We want to know the strain along [001] under uniaxial stress for which the volume per atom of AlGa3As2P2 (Cm) comes to 22.865 Å³ within 0.020 Å³. Calculations with GFN1-xTB, carried out in tblite 0.8.0, will tell us. You are limited to the settings -1.5, -0.75, 0, +0.75 and +1.5 %, and no runs can be made at values in between.

The first calculation, at -0.75 %, yields 22.627 Å³. Our current result is too low, and we know that stretching a crystal usually gives it more volume. This tells us which side of the range to search, and the next run, with 0 %, gives 22.712 Å³.

The linear estimate based on the last two runs is about +1.35 %. Since +1.5 % is the nearest setting we have, we run there and find 22.878 Å³. Since the value now falls within the tolerance, no further runs are needed, and the search finishes after three runs.